Search among crystals of two elements by effective electron mass

Calculations with PBE in GPAW are made, candidate by candidate, to find which of 9 crystals of two elements reaches an effective electron mass of 0.33 mₑ within 0.02 mₑ. Structural relaxation had been carried out separately, with rev-vdW-DF2, prior to these calculations.

For each candidate, the minimum direct gap has been obtained in earlier calculations. The values are as follows.

```
candidate	minimum direct gap (eV)
SnO (Pmn2_1)	1.999
GeI2 (CdI2 type)	1.971
PbBr2 (R-3m)	2.509
MoSe2 (P6_3/mmc)	1.385
GeF2 (P2_12_12_1)	4.375
GeSe (Pnma)	0.890
GeO (Pmn2_1)	1.878
PbI2 (R-3m)	2.212
Ge2O3 (Cmcm)	2.365
```

A trend is known from earlier results for crystals of two elements: a larger minimum direct gap mostly goes with a larger effective electron mass. It is applied here to guide the choice. Calculation of the first candidate, GeI2, yields 0.29 mₑ. As the last value lies below the target, PbI2, with a larger minimum direct gap of 2.212 eV, follows. It yields 0.34 mₑ. This is the crystal that was looked for. The search is concluded after two runs.